Suppose we need the density of ZnCdTe2 (P3m1) to be 5.684 g/cm³, within 0.020 g/cm³. We find the biaxial strain in the (0001) plane that achieves this by calculating with PBEsol in VASP at one setting after another. The calculations can only be run at the following settings: -3, -1.5, 0, +1.5 and +3 %.

Our first calculation is at -3 %. The result is 6.039 g/cm³. The result so far is too high. Since stretching a crystal usually lowers its density, the next setting should lie on the side that corrects this, so we ran 0 %, which gave 5.798 g/cm³. Assuming the result changes linearly through the last two runs, the target lies at about +1.4 %. Using the nearest possible setting, +1.5 %, we obtain 5.683 g/cm³. The value is within the tolerance, which completes the search after three runs.